**Picking one of the films that contain aluminium by its ionisation energy**

Here we ask which of 14 films that contain aluminium comes within 0.100 eV of an ionisation energy of 5.655 eV. Calculations with PBE in CP2K 2026.2 are run for one candidate after another.

Earlier calculations provide the band gap of every candidate, as listed here.

| candidate | crystal structure | film | band gap (eV) |
|---|---|---|---|
| Al3GaIn2N6(10-10) | P31m | 14.8 Å | 1.30 |
| AlInP2(11-20) | R3m | 4.0 Å | 2.16 |
| Al2GaP2N(100) | I-4m2 | 7.3 Å | 0.87 |
| ScAl2InO6(010) | P2_1/c | 7.7 Å | 1.61 |
| AlAs(110) | zinc blende | 4.1 Å | 1.95 |
| InAlSb2(11-20) | R3m | 11.4 Å | 0.63 |
| YScAlInN4(010) | Cm | 8.8 Å | 1.34 |
| Sc3AlIn2N6(100) | C2/m | 6.8 Å | 1.39 |
| ScAlN2(11-20) | R-3m | 6.1 Å | 1.31 |
| AlPO4(001) | P2_1 | 13.5 Å | 4.41 |
| AlP(110) | zinc blende | 7.8 Å | 1.49 |
| NbAlO4(100) | C2/m | 11.7 Å | 3.26 |
| AlN(10-10) | P6_3/mmc | 14.3 Å | 1.89 |
| AlIn2As3(11-20) | P3m1 | 6.4 Å | 0.54 |

We can use what earlier results tell us about films that contain aluminium. In these, the ones with a larger band gap mostly also have a higher ionisation energy, and this steers the search.

1. The first candidate is AlPO4(001), and its ionisation energy comes out at 7.871 eV.
2. That is too high, so next we take a crystal with a smaller band gap: AlInP2(11-20), whose band gap is 2.16 eV. It gives 5.974 eV.
3. Joining the last two results with a straight line points to a band gap of about 1.78 eV. Among the remaining crystals, AlN(10-10) is closest with 1.89 eV. It yields 4.559 eV.
4. A straight line through the last two results puts the target at a band gap of about 2.10 eV. Of the candidates left, AlAs(110) comes nearest (1.95 eV), and it gives 5.665 eV.

This is the crystal we were looking for.